# Finding the share of Se replaced by S that gives Zn2AlAgSe4 (I-42m) a set lattice parameter a

The question is which share of Se replaced by S brings the lattice parameter a of Zn2AlAgSe4 (I-42m) to 5.612 Å, within 0.010 Å. Each run uses PBEsol in the unnamed code. The search is limited to runs at 0, 25, 50, 75 and 100 %.

The first run, at 100 %, gives 5.476 Å.

The first run used the extreme setting and gave a value that is too low, so only settings on one side remain. The next is 50 %, which gives 5.611 Å. This is within tolerance. Result: 5.611 Å at 50 %, after two runs.